## Setting the volume per atom of YInN2 (R-3m) by means of pressure

The task is to find the pressure at which the volume per atom of YInN2 (R-3m) reaches 13.042 Å³, within 0.020 Å³. Calculations with PBEsol in VASP 6.6.1 answer this. Calculations are available only at 0, 1.5, 3 and 4.5 GPa.

The first run is at 0 GPa. It gives 13.375 Å³. A result that is too high calls for a change of setting. The change is chosen because pressure lowers the volume per atom. 1.5 GPa is taken next. It yields 13.262 Å³.

The last two runs define a straight line. It meets the target at about 4.4 GPa. The next run is at 4.5 GPa, the nearest available setting, and gives 13.049 Å³. The target of 13.042 Å³ is met at 4.5 GPa, with 13.049 Å³. In total, three runs were needed.

The following table repeats the runs from the text. Their order matches the order in which they were made.

<table>
<tr><th>pressure (GPa)</th><th>volume per atom (Å³)</th></tr>
<tr><td>0</td><td>13.375</td></tr>
<tr><td>1.5</td><td>13.262</td></tr>
<tr><td>4.5</td><td>13.049</td></tr>
</table>